Search for the biaxial strain in the (0001) plane that sets the volume per atom of MgHf2ZnO6 (R3)

For MgHf2ZnO6 (R3), the biaxial strain in the (0001) plane is sought at which the volume per atom equals 11.089 Å³ to within 0.020 Å³. Each run uses r2SCAN in VASP. Calculations are available only at -2.4, -1.6, -0.8 and 0 %.

The search begins at 0 %, with a result of 11.418 Å³. So far the value is too high. The next setting, −1.6 %, is chosen on the side indicated by the fact that stretching a crystal usually gives it more volume, and it gives 11.198 Å³.

A linear estimate from the last two runs places the target near −2.39 %. The closest setting that can be run is −2.4 %, and it gives 11.090 Å³. With this result inside the tolerance, the search is complete after three runs.